Here the task is to tune the share of S replaced by Te until the Poisson's ratio of CdS (wurtzite) is 0.3663, within 0.0006. The runs are done with PBEsol in VASP. In this exercise, calculations are limited to 0, 25, 50, 75 and 100 %.

We start at 75 % and get 0.3572. We are below the target. To find out which direction helps, we run at 100 % as well, which gives 0.3522.

A straight line through the last two runs reaches the target at about 30 %. The nearest available setting is 25 %, which gives 0.3675. We know the target lies between the results at 25 % and 75 %. So we calculate at 50 %, between these two, and obtain 0.3660. This is within the tolerance, so the search ends here.